### Screening films with (010) faces for a target ionisation energy

My aim is a crystal among 9 films with (010) faces with an ionisation energy of 5.757 eV, give or take 0.030 eV. I run r2SCAN calculations in GPAW 26.7.0 for one candidate after another. Before these calculations, the structures had been relaxed with PBEsol. Here are the known values of the band gap for the candidates, taken from earlier calculations.

```
candidate,crystal structure,film,band gap (eV)
Ga3AsP2(010),Cm,17.5 Å,1.3
Ru2Te3S(010),–,"13 Å, S at the surface",0.2
Si3GeBr(010),–,"13 Å, H-capped, Br at the surface",0.7
Cu2GeS3(010),Cc,11.1 Å,0.6
CuAsS(010),Pnma,5.6 Å,1.1
Ga2InP3(010),Imm2,17.7 Å,1.1
Al2Ga3AsP4(010),Cm,7.8 Å,1.5
Cu2SnS3(010),Cc,11.4 Å,0.3
YNbO4(010),P2/c,10.8 Å,3.6
```

To choose the next candidate, I relied on earlier results for films with (010) faces: in these, a larger band gap mostly comes with a higher ionisation energy. The first candidate is Cu2SnS3(010), with an ionisation energy of 5.066 eV. The value is below the target. I therefore chose Ga3AsP2(010), with its larger band gap of 1.3 eV, and got 5.415 eV. Since the result is too low, I moved to Al2Ga3AsP4(010), whose band gap is larger at 1.5 eV. The result is 5.718 eV. The value is too low. So the next pick is YNbO4(010), whose band gap is larger, at 3.6 eV. It gives 7.346 eV. After four runs, I have not found the crystal I was looking for. From the results so far and the rule behind the search, it should have a band gap between 1.5 eV and 3.6 eV, but none of the candidates I have not yet tried falls in that range. The closest result was that of Al2Ga3AsP4(010), at 5.718 eV.